## Search over biaxial strain in the (0001) plane for the target mean nearest-neighbour distance of TaN (WC type)

Target: a mean nearest-neighbour distance of 2.236 Å for TaN (WC type), tolerance 0.001 Å. Variable: biaxial strain in the (0001) plane. Calculations: PBE in Quantum ESPRESSO. The set of permitted settings is -0.5, 0, +0.5 and +1 %. Runs outside this set are not possible.

At -0.5 %, the first result is 2.231 Å.

Status: too low. Because stretching a crystal usually moves its atoms apart, the search moves to 0 %, which yields 2.236 Å. The target of 2.236 Å is met within tolerance, and the search stops here.